## Finding the biaxial strain in the (001) plane at which CoPdPt2Si2Ge2 (I4mm) reaches a target volume per atom

Finding the biaxial strain in the (001) plane at which the volume per atom of CoPdPt2Si2Ge2 (I4mm) is 14.09 Å³, within 0.01 Å³, took several PBEsol calculations in Quantum ESPRESSO 7.5, which I describe below. I should add that I can only run the calculations at 0, +0.5, +1 and +1.5 % and at nothing in between.

At +0.5 %, the first calculation came out at 14.18 Å³. Since the value was too high and stretching a crystal usually gives it more volume, the sensible next step was 0 %. It gave 14.10 Å³. Since this lies within the tolerance, the search was complete after two runs.